At what share of S replaced by Te does the volume per atom of Cd6SeS5 (Cm) come to 33.114 Å³, within 0.400 Å³? Calculations with Stillinger-Weber in LAMMPS 22 Jul 2025 answer this. Results are available solely for 0, 20, 60, 80 and 100 %.

Initially, at 20 %, the value is 26.691 Å³. This is too low, and the direction is not yet known, so a second run is made at 0 %, giving 25.292 Å³. The last step went the wrong way, so 60 %, on the other side, is next, giving 29.640 Å³. The last step went the right way but not far enough, so 100 % is next, giving 32.870 Å³. The search ends at 100 %, where the value of 32.870 Å³ meets the target.